# Finding the thickness of a film with (100) faces that gives Al2Pt (I4/mcm) a chosen mean nearest-neighbour distance

At which thickness of a film with (100) faces does the mean nearest-neighbour distance of Al2Pt (I4/mcm) reach 2.552 Å, within 0.002 Å? We answer this with r2SCAN calculations in the unnamed plane-wave code. We can run the calculation only at 6.1, 9.1, 12.2 and 15.2 Å.

The search opens with a run at 15.2 Å. It yields 2.574 Å. With the first run at the outermost setting and its value too high, all remaining settings lie on a single side. The calculation therefore continues with 12.2 Å, which yields 2.557 Å. We continue in the same direction, since the last step does not go far enough, and run at 9.1 Å. This gives 2.551 Å. Here the result reaches the target of 2.552 Å within the tolerance, and the search ends.

The table that follows records each of these runs, arranged in the order in which they took place.

```
thickness (Å)  mean nearest-neighbour distance (Å)
15.2                                         2.574
12.2                                         2.557
9.1                                          2.551
```